## What strain along [100] under uniaxial stress gives YRe2SiC (Cmcm) the density we want?

The question here is which strain along [100] under uniaxial stress brings the density of YRe2SiC (Cmcm) to 10.65 g/cm³, within 0.01 g/cm³. We answer it with PET-OMat-S calculations in UPET 0.3.1. Results can be obtained for -1.5, -0.75, 0, +0.75 and +1.5 % and nothing in between.

The first run, at 0 %, gives 10.60 g/cm³.

The value so far is too low. Since stretching a crystal usually lowers its density, the next setting to try is -1.5 %, which gives 10.65 g/cm³.

This meets the target of 10.65 g/cm³ within the tolerance, so no further runs are needed. In all, the search took two runs.